## Dependence of the density of AlRu (CsCl type) on the share of Ru replaced by Pt

The aim here is to find the share of Ru replaced by Pt that gives AlRu (CsCl type) a density of 12.37 g/cm³ within 0.20 g/cm³. All calculations were done with r2SCAN in VASP 6.6.1. Only 0, 37.5, 62.5, 87.5 and 100 % can be used as settings.

The first run, at 100 %, gives 12.80 g/cm³. First run: an extreme setting, and the value is too high. There is nothing further out in that direction, so the search moves the other way. 87.5 % gives 12.29 g/cm³. This is within the tolerance of the target, so I stopped the search here. An interpolation between the runs places exactly 12.37 g/cm³ at about 89.5 %.